## The density of crystals of space group P-4m2: locating a crystal with a wanted value

The question is which of 11 crystals of space group P-4m2 has a density of 6.5 g/cm³, within 0.1 g/cm³. It is answered by calculating the density of the candidates one by one, with PBE in VASP 6.6.1.

The following table lists the mean atomic mass of each candidate, which is already known.

| candidate | mean atomic mass (u) |
|---|---|
| Be3Te4 | 77 |
| InAlSb2 | 96 |
| K2Ca3Cl | 39 |
| Si3Sn | 51 |
| CuGe3Sb2I | 93 |
| Mg5CdTe6 | 83 |
| B4Cl | 16 |
| Be3Se2O | 33 |
| Dy3GaS2 | 104 |
| AlAs2 | 59 |
| Si3Sn2 | 64 |

The choice of candidates can be guided by earlier results for crystals of space group P-4m2. In those, the density was mostly higher when the mean atomic mass was higher.

A value of 2.6 g/cm³ is obtained for B4Cl, the first candidate. This result is too low, so a crystal with a higher mean atomic mass is chosen next: InAlSb2, whose mean atomic mass is 96 u. It gives 4.8 g/cm³. The value is too low. The next candidate is therefore Dy3GaS2, whose mean atomic mass of 104 u is higher, and 6.5 g/cm³ is found for it. The target, 6.5 g/cm³, is met within the tolerance, so the search ends with this crystal after three runs.